The aim of this search is to identify, among 10 crystals of space group Imm2, one whose minimum direct gap equals 0.54 eV to within 0.07 eV. Each candidate was calculated individually with Quantum ESPRESSO at the rev-vdW-DF2 level. For all candidates, the mean atomic mass is available beforehand, as listed below.

| candidate | mean atomic mass (u) |
|---|---|
| GaB3N4 | 19.8 |
| VReMo2S8 | 57.1 |
| Sn4SeS3 | 81.2 |
| AlB3AsN3 | 22.0 |
| AlB3SbN3 | 27.9 |
| Mo2SeS3 | 61.2 |
| AlB3N4 | 14.4 |
| Pb4SeS3 | 125.5 |
| Mo2Te3S | 101.1 |
| WMoTe3S | 115.8 |

Earlier results for crystals of space group Imm2 show that those with a higher mean atomic mass mostly have a smaller minimum direct gap, and this trend was used to guide the choice of candidates.

Starting with VReMo2S8, the calculated minimum direct gap is 1.16 eV. Being above the target, this result points to a higher mean atomic mass. Sn4SeS3, with 81.2 u, was therefore calculated next and gives 0.51 eV. This crystal is therefore the one sought, and the search ends here.